The aim is to find, among 9 films that contain silicon, a crystal whose net spin moment per atom equals 0.19 μB to within 0.01 μB. Candidates are evaluated successively by PBEsol calculations with VASP 6.6.1.

Earlier calculations provide the mean nearest-neighbour distance for every candidate, as summarised in the following table.

```
candidate        crystal structure                    film  mean nearest-neighbour distance (Å)
CeSi(010)                     Pnma                   5.8 Å                                2.699
CeFeSi(100)                 P4/nmm                  10.0 Å                                2.415
CdCoIrSi(110)                 P4mm                   8.0 Å                                2.443
Co2Si(001)                    Pnma                  13.9 Å                                2.282
CoNiSi2(110)                  Pmm2                   4.3 Å                                2.287
VSi2(0001)                  P6_422                  10.6 Å                                2.466
Nb2Mo3Si10(100)                  –  8 Å, Nb at the surface                                2.583
HfTa2V2Si4(001)                  –  13 Å, V at the surface                                2.584
HfCoSi(110)           half-Heusler                   4.0 Å                                2.278
```

As earlier results for films that contain silicon show, candidates whose mean nearest-neighbour distance is larger usually have a net spin moment per atom that is larger as well. The search is steered by this trend. The initial candidate, HfCoSi(110), returns a net spin moment per atom of 0.00 μB. The result being too low, the search proceeds to VSi2(0001), whose mean nearest-neighbour distance of 2.466 Å is larger. It returns 0.19 μB. This identifies the crystal sought, and no further candidates need to be examined.